This search concerns 15 crystals that contain gallium, of which one with a minimum optical phonon frequency within 4.00 cm⁻¹ of 24.19 cm⁻¹ is to be found. Each candidate is evaluated separately in UPET 0.3.1 with PET-MAD-S 1.6. For each candidate, the bulk modulus has been obtained in earlier calculations. These values are listed here.

```
candidate     structure  bulk modulus (GPa)
NaGaS2            I-42d               36.33
Al2GaAs3           P3m1               67.13
GaIn6Te6Se          R3m               37.94
GaAlAs2             R3m               66.52
Ga2InB3As2P4         P1               95.60
GaBAsP             Pmm2              104.43
GaInSb2           P-4m2               44.17
Al2Ga4As3N3        P3m1              103.70
GaBP2              Ima2              113.61
AlGa4Sb5            R3m               49.25
ScAlGa2N4         P-42m              179.00
Ga5InP6              Cm               76.62
GaBBi2             P3m1               49.39
AlGaIn2Sb4         P3m1               46.01
Ga2InB3N6          P3m1              227.03
```

Earlier results for crystals that contain gallium show that those with a higher bulk modulus mostly have a higher minimum optical phonon frequency. This is used to guide the choice of candidates.

Ga2InB3As2P4 was calculated first and yielded 95.50 cm⁻¹. To bring the value down, the search moved to a lower bulk modulus: GaIn6Te6Se, with 37.94 GPa, gave 22.51 cm⁻¹. With this result inside the tolerance, the search among the crystals was concluded after two runs.